The question taken up next concerns ZnCO3 (R-3c): which biaxial strain in the (10-10) plane gives it a minimum direct gap of 4.349 eV, to within 0.020 eV? It is settled by calculations with PBE in ABINIT. Calculations are available at -3, -1.5, 0, +1.5 and +3 % and at no other settings.

Starting at 0 % gives a value of 4.618 eV. Because one result cannot indicate the direction, and this one lies above the target, a second point at -3 % is calculated. It comes out at 4.700 eV.

Having gone in the wrong direction, the search continues on the opposite side at +1.5 %, where the result is 4.493 eV. According to a straight line through the two most recent results, the target lies at about +4.6 %. Since the nearest setting available is +3 %, the next run is made there and gives 4.350 eV. That is close enough to the target of 4.349 eV, so no further run is needed.